**Crystals with the spinel structure and their lattice parameters a: finding a match**

So here's the problem: of 10 crystals with the spinel structure, which one has a lattice parameter a of 8.77 Å, to within 0.10 Å? We'll compute the lattice parameter a one candidate at a time, with PBEsol in VASP.

We start with the mean atomic mass, which is known for all of them.

| candidate | mean atomic mass (u) |
|---|---|
| MnGa2O4 | 37 |
| Sc2ZnSe4 | 67 |
| Cr2CoO4 | 32 |
| HfZn2O4 | 53 |
| ZnCu2O4 | 37 |
| Lu2CdSe4 | 111 |
| CuRh2S4 | 57 |
| MgRh2O4 | 42 |
| Cd2SiO4 | 45 |
| LiTi2Se4 | 60 |

So for crystals with the spinel structure, the earlier results suggest a rule: when the mean atomic mass is higher, the lattice parameter a is mostly larger too. We use that to pick candidates.

Let's begin with MnGa2O4. Its lattice parameter a is 8.43 Å.

Too low. We go to a higher mean atomic mass and take MgRh2O4, whose mean atomic mass is 42 u. That gives 8.52 Å.

Using a straight line through the two latest results, we'd want a mean atomic mass of about 56 u. Among those left, CuRh2S4 is nearest at 57 u, and its result is 9.72 Å.

The linear estimate says a mean atomic mass of about 45 u. The best match left is Cd2SiO4, with 45 u, and it comes out at 8.71 Å.

That meets the target of 8.77 Å within the tolerance, so this crystal is the answer. The search took four runs.